**Finding the thickness of a film with (11-20) faces that gives SiGe2C (P3m1) a chosen ionisation energy**

This record follows a search for the thickness of a film with (11-20) faces that brings the ionisation energy of SiGe2C (P3m1) to 4.635 eV, within 0.010 eV. All runs used r2SCAN in the unnamed code. Before these calculations, all structures had been relaxed with PBEsol. Results can be looked up for the settings 3.5, 5.3, 7 and 8.8 Å, but not for any intermediate setting.

The first run, at 7 Å, gives 4.672 eV. That is too high, and one run alone does not show which way to go, so a second run is made at 3.5 Å. It gives 4.965 eV. The change went the wrong way, so we reverse and run at 8.8 Å, which yields 4.635 eV. With this result the target of 4.635 eV is met, and the search ends.